Search among crystals of space group R-3m for a prescribed basal-plane Drude plasma energy

Among 10 crystals of space group R-3m, one with a basal-plane Drude plasma energy of 4.74 eV, within 0.10 eV, is sought. The basal-plane Drude plasma energy is calculated for one candidate at a time at the r2SCAN level with the unnamed plane-wave code. For each candidate, the Fermi velocity obtained in earlier calculations is summarised in the table below.

<table>
<tr><th>candidate</th><th>mean Fermi velocity (×10⁵ m/s)</th></tr>
<tr><td>Sc2AsO</td><td>4.55</td></tr>
<tr><td>AlNi</td><td>6.63</td></tr>
<tr><td>TiTaC2</td><td>7.14</td></tr>
<tr><td>ZrTaC2</td><td>7.70</td></tr>
<tr><td>CaSi2</td><td>4.02</td></tr>
<tr><td>ZrNbC2</td><td>6.58</td></tr>
<tr><td>Li</td><td>8.52</td></tr>
<tr><td>Hf2AlC</td><td>6.05</td></tr>
<tr><td>HfNbSi2</td><td>4.16</td></tr>
<tr><td>Lu</td><td>2.69</td></tr>
</table>

Candidates are selected on the basis that, for crystals of space group R-3m, earlier results mostly link a higher Fermi velocity with a higher basal-plane Drude plasma energy.

TiTaC2 is calculated first and gives 6.28 eV.

As the result is too high, Sc2AsO is calculated next, its Fermi velocity of 4.55 ×10⁵ m/s being lower. It yields 3.89 eV.

From a straight line through the two most recent results, a Fermi velocity of about 5.47 ×10⁵ m/s is expected to meet the target. Hf2AlC (6.05 ×10⁵ m/s) comes closest among those left and gives 5.01 eV.

The wanted crystal could not be located among the candidates examined. It is inferred from the results and the governing rule that its Fermi velocity lies between 4.55 ×10⁵ m/s and 6.05 ×10⁵ m/s, a range in which no untried candidate is found. Across the three runs performed, the closest value, 5.01 eV, was computed for Hf2AlC.